Target: a change in volume per atom of -1.916 % ± 0.100 % for Cd4CuAs3 (P-6m2). Setting varied: pressure. Method: PBEsol in VASP. Runs are available only at 0.5, 1, 1.5 and 2 GPa.

At 1.5 GPa, the starting point, the result is -2.864 %. The result is below the target. To learn the direction, a run at 1 GPa follows, which gives -1.960 %. The result matches the target of -1.916 % within the tolerance, so the search stops after two runs.